Task: find the biaxial strain in the (001) plane at which the volume per atom of ZrHf2NbO8 (Pmm2) reaches 11.36 Å³, within 0.02 Å³. Calculations with PET-OMat-S in UPET answer this. At -0.8, 0, +0.8 and +1.6 % a run is possible, and at no other setting.

The first run, at 0 %, gives 11.22 Å³. So far the result is too low, and stretching a crystal usually gives it more volume. That points to +0.8 %, which gives 11.36 Å³. Close enough to 11.36 Å³. The search stops after two runs.